Below, the biaxial strain in the (001) plane is varied for LaAlO3 (cubic perovskite) until its volume per atom lies within 0.03 Å³ of 10.31 Å³. The calculations were done in SIESTA with PBEsol+D3(BJ). Results can be looked up for the settings -2, -1, 0, +1 and +2 %, but not for any intermediate setting.

The search begins with a run at 0 %. The result is 10.59 Å³.

We know that stretching a crystal usually gives it more volume. With the value too high, the next run uses -2 % and gives 10.31 Å³.

That is close enough to the target of 10.31 Å³, and the search ends after two runs.